Screening crystals that contain lead by maximum zone-centre phonon frequency without LO shift

Which of these 10 crystals that contain lead has a maximum zone-centre phonon frequency without LO shift of 152.78 cm⁻¹, give or take 20.00 cm⁻¹? We work through them one by one with SevenNet-0 runs in SevenNet. For guidance, the mean atomic mass of each candidate, already known:

```
candidate	structure	mean atomic mass (u)
Ca2TiPbO6	P4/mmm	43.1
TiMnCo4Pb2	P4/nmm	94.1
GePbO4	Cmmm	57.3
SmFe2Pb2	I4/mmm	135.3
TiSnPbC	P3m1	96.4
Co2Pb3	P-4c2	147.9
ZrTiPb2O6	Fm-3m	64.9
Rb2SnPbF6	P4/mmm	61.1
ZrNbPb2O6	R3m	69.5
CuPbOF	P4/nmm	76.4
```

In earlier results for crystals that contain lead, those with a higher mean atomic mass mostly showed a lower maximum zone-centre phonon frequency without LO shift. So we lean on the mean atomic mass when choosing.

We started with CuPbOF. Its maximum zone-centre phonon frequency without LO shift comes out at 273.89 cm⁻¹. The last result is above the target, so the search moves to a higher mean atomic mass. TiMnCo4Pb2, with 94.1 u, gives 202.08 cm⁻¹. From a straight line through the last two results, we'd want a mean atomic mass near 106.3 u. TiSnPbC comes nearest (96.4 u) and gives 692.73 cm⁻¹. Not what the rule of thumb predicted: TiSnPbC is further off. Mean atomic mass isn't everything here. On to the next. Since the value exceeds the target, the next candidate is Co2Pb3, whose mean atomic mass is higher at 147.9 u. Its result is 159.67 cm⁻¹. This is the crystal we were looking for, found after four runs.